Among 13 films with (100) faces that contain sulfur, we look for one with a work function within 0.07 eV of 4.97 eV. Calculations with PBE in GPAW 26.7.0 are run for one candidate at a time. From earlier calculations we know the mean nearest-neighbour distance of each candidate. These values are collected below.

| candidate | crystal structure | film | mean nearest-neighbour distance (Å) |
|---|---|---|---|
| Mn2HgS3(100) | Imm2 | 6.1 Å | 2.389 |
| V2SO3(100) | – | 9 Å, S at the surface | 1.923 |
| Pb6SeS5(100) | C2/m | 6.4 Å | 2.912 |
| Pb2SeS(100) | Pmmn | 6.5 Å | 2.916 |
| VS(100) | Pnma | 8.8 Å | 2.319 |
| CeAsS(100) | P4/nmm | 3.9 Å | 2.654 |
| Ti4CS(100) | I-4m2 | 6.7 Å | 2.127 |
| Ga3SbS4(100) | I4/mmm | 13.7 Å | 2.617 |
| CoSbS(100) | Pmn2_1 | 9.1 Å | 2.268 |
| Rb2PtS2(100) | Immm | 7.4 Å | 2.643 |
| W2SO3(100) | – | 10 Å, S at the surface | 2.007 |
| CuSeS(100) | Pca2_1 | 6.0 Å | 2.289 |
| CuS2(100) | Pnnm | 9.4 Å | 2.154 |

In films with (100) faces that contain sulfur, as earlier results show, the work function is mostly smaller where the mean nearest-neighbour distance is larger. This points to which candidate to take. Our first choice is Pb6SeS5(100), and its work function is 4.19 eV. The result is below the target. We therefore turn to a crystal with a smaller mean nearest-neighbour distance, namely Ga3SbS4(100) (2.617 Å), and obtain 4.30 eV. To bring the value up, we pick a crystal whose mean nearest-neighbour distance is smaller: VS(100), at 2.319 Å. The result is 4.98 eV. Since this result lies within the tolerance, this crystal is the one sought.